Which number of layers gives Sb2Se3 (Pnma) the wanted electron affinity

The task is to find the number of layers that gives Sb2Se3 (Pnma) an electron affinity of 4.361 eV within 0.008 eV. Each run is a PBE+D3(BJ) calculation in GPAW 26.7.0. Calculations can only be done at 1, 2, 3 and 4 layers.

Starting at 2 layers, the result is 4.229 eV. This falls short of the target. A second run at 3 layers is needed to see which way to move, and it gives 4.215 eV. Since the result moved the wrong way, the search turns around to 1 layer. The value there is 4.365 eV. That result is within the tolerance of the target, which ends the search.